This search asks which strain along [001] under uniaxial stress gives TaW (Cmmm) a volume per atom of 16.920 Å³, with a tolerance of 0.005 Å³. The answer comes from a series of calculations with MACE-MPA-0 in MACE. Only -2.25, -1.5, -0.75 and 0 % are available as settings for the runs, and any answer must be chosen from among them.

To get started, we calculate at 0 % and obtain 16.988 Å³.

Since the result so far is too high and since stretching a crystal usually gives it more volume, the sensible next step is -1.5 %. Running it gives 16.919 Å³.

That result is close enough to the target, 16.920 Å³, and the search ends after two runs.

For a more precise answer, interpolation between the runs puts exactly 16.920 Å³ at about -1.478 %.